The task is to locate the pressure for which the volume per atom of InNi2 (P6_3/mmc) equals 13.530 Å³, with a tolerance of 0.020 Å³. All runs use r2SCAN in VASP. Because the runs were restricted to 0, 1.5, 3, 4.5 and 6 GPa, intermediate settings are not considered here.

A first calculation is made at 0 GPa and gives 13.647 Å³. It is known that pressure lowers the volume per atom. With the current value too high, the search therefore continues at 3 GPa, where the result is 13.398 Å³. According to a linear estimate from the last two runs, the target lies at about 1.4 GPa. A run at the nearest available setting, 1.5 GPa, gives 13.519 Å³. This lies within the tolerance, and the search ends.